**Picking one of the crystals that contain nitrogen by its Debye temperature**

I searched 15 crystals that contain nitrogen for one with a Debye temperature of 605 K, allowing 20 K either way. The Debye temperature of each candidate came from a separate PET-MAD-S 1.6 calculation in UPET 0.3.1. The mean atomic mass of every candidate was known beforehand. Here it is:

```
candidate    structure  mean atomic mass (u)
In2PN           Pmc2_1                  68.7
Ti2NbVN4          Cmmm                  37.0
In8Sb3N5            Pm                  84.6
Nb3CN2            C2/m                  53.1
Al5GaP2N4         P3m1                  26.9
Ta3Nb3C2N           P3                  95.5
CuAsN2           I-42d                  41.6
Y2ScInN4         I-4m2                  49.2
Ti4Ru2C3N3          Pm                  39.3
Al5Ga3As4N4         Cm                  43.7
Zr3Hf3C4N2        P321                  73.8
Sc3AlN4           Pmmm                  27.2
Ta6C2N            P312                 124.9
Al3AsPN           P3m1                  33.5
Al2In4Sb4PN      P-4m2                  87.1
```

For crystals that contain nitrogen, earlier results suggest a trend: the mean atomic mass and the Debye temperature tend to move in opposite directions, so those with a higher mean atomic mass mostly have a lower Debye temperature. This guides which one to pick. Starting with Ti2NbVN4, the calculated Debye temperature is 699 K. Too high, so the next choice is a crystal whose mean atomic mass is higher. That is Nb3CN2, at 53.1 u, and it comes out at 590 K. This crystal is the answer, since its result is within the tolerance of the target.